Selection among crystals of three elements by band gap

The task is to find which of 9 crystals of three elements has a band gap of 1.4 eV, within 0.1 eV. The band gap is calculated for one candidate at a time with HSEsol in the unnamed plane-wave code. Before these calculations, all structures were relaxed with r2SCAN. Known values of the mean atomic mass are available for all candidates and are given in the following table.

| candidate | structure | mean atomic mass (u) |
|---|---|---|
| Cd2BiCl | R3m | 117 |
| MgSiO3 | P2_1/c | 20 |
| In3As2P | P3m1 | 88 |
| ZnIn2O4 | spinel | 51 |
| ScCN | C2/m | 24 |
| VCoSi | half-Heusler | 46 |
| Pb3Se2S | Immm | 135 |
| Y5AuTe4 | I4/m | 115 |
| GaB5As6 | Cm | 48 |

The selection relies on a trend seen in earlier results for crystals of three elements: a higher mean atomic mass mostly accompanies a smaller band gap.

The first candidate is Y5AuTe4, with a calculated band gap of 0.0 eV.

With the value too low, the next choice is In3As2P, whose mean atomic mass of 88 u is lower. The calculation gives 0.5 eV.

Joining the two latest results by a straight line gives a mean atomic mass of roughly 39 u for the target. Among those left, VCoSi, with 46 u, lies nearest. Its result is 1.5 eV.

With this result the target of 1.4 eV is met within the tolerance, and the search among the crystals ends here.